**Finding the pressure that gives Ti4CdP4S (I4/mmm) a chosen lattice parameter a**

We seek the pressure at which Ti4CdP4S (I4/mmm) has a lattice parameter a of 8.394 Å, to within 0.020 Å, and we use PBEsol in GPAW 26.7.0 to find it. Our calculations admit no settings other than 0, 4, 8 and 16 GPa.

A first calculation at 0 GPa returns 8.620 Å. The value so far is too high. Since pressure usually shortens the lattice parameters, the next run moves to 4 GPa, which gives 8.463 Å. We continue in the same direction, since the last step does not go far enough, and run at 16 GPa. This gives 8.176 Å. A linear estimate from the last two runs places the target near 6.9 GPa. We run at 8 GPa, the closest available setting, and obtain 8.347 Å. The search ends without a setting inside the tolerance. The results for 4 GPa and 8 GPa, which are adjacent, bracket the target 8.394 Å. Of these, 8 GPa comes closest and gives 8.347 Å. Interpolating linearly between them yields about 6.4 GPa for the target.